## A wanted surface energy within a set of films that contain cobalt

Using SIESTA 5.4.2 with PBEsol, we calculate the surface energy of one candidate at a time until one of the 9 films that contain cobalt comes within 0.04 J/m² of 2.08 J/m².

Before starting, it helps to look at what is already known. The mean nearest-neighbour distance of each candidate has been calculated before and is given below.

| candidate | crystal structure | film | mean nearest-neighbour distance (Å) |
|---|---|---|---|
| CoNiSiGe(010) | Pmc2_1 | 11.6 Å | 2.27 |
| Al5Co(001) | P2/m | 19.4 Å | 2.59 |
| AlCoW(0001) | P3_112 | 4.3 Å | 2.45 |
| CoNiCu2(110) | Pmmm | 8.1 Å | 2.38 |
| CoNiSi4(100) | C2/m | 12.3 Å | 2.29 |
| Al5CoNi4(110) | P4/mmm | 8.0 Å | 2.43 |
| CoCu2(001) | I4/mmm | 11.0 Å | 2.45 |
| CoPdSn2(10-10) | P-3m1 | 6.8 Å | 2.54 |
| Fe2Co(100) | Fmmm | 7.0 Å | 2.36 |

For films that contain cobalt, earlier results give a useful rule: the mean nearest-neighbour distance and the surface energy mostly move in opposite directions, so a larger mean nearest-neighbour distance points to a lower surface energy. We let this guide the search.

For CoPdSn2(10-10), our first candidate, the calculation gives 1.36 J/m².

The result is below the target, so the next candidate should have a smaller mean nearest-neighbour distance. We take Al5CoNi4(110), whose mean nearest-neighbour distance is 2.43 Å, and get 2.06 J/m².

This result agrees with 2.08 J/m² within the tolerance, and the search ends with this crystal after two runs.